**Searching crystals of space group Cm for a target bulk modulus**

Question: which of 11 crystals of space group Cm reaches a bulk modulus of 82.43 GPa, within 7.00 GPa? Candidates are taken one by one and calculated with PET-OMat-S in UPET.

The volume per atom of each candidate is known from earlier calculations:

| candidate | volume per atom (Å³) |
|---|---|
| Al2Ga3InN6 | 12.0 |
| Ga4BiSbAsP | 26.9 |
| HfNbAs4 | 19.4 |
| Ni3Sn2BiSb | 19.1 |
| Mg5Se2S3 | 24.6 |
| AlGaInN3 | 12.7 |
| Si6Ge3C | 19.1 |
| Al3GaB2As5P | 19.6 |
| SrMg2Al2 | 26.0 |
| Hf2NbVN4 | 11.0 |
| Nb5VN3 | 13.3 |

In previous results for crystals of space group Cm, the bulk modulus is mostly lower when the volume per atom is larger. That trend guides which candidate to try.

First calculated: Nb5VN3, giving 236.78 GPa. Since the value lies above the target, we take Mg5Se2S3, whose volume per atom is larger at 24.6 Å³. Its result is 49.94 GPa. Below the target. Next is Al3GaB2As5P, with a volume per atom of 19.6 Å³, which is smaller. The calculation gives 81.73 GPa. Since this lies within the tolerance, the search ends with this crystal.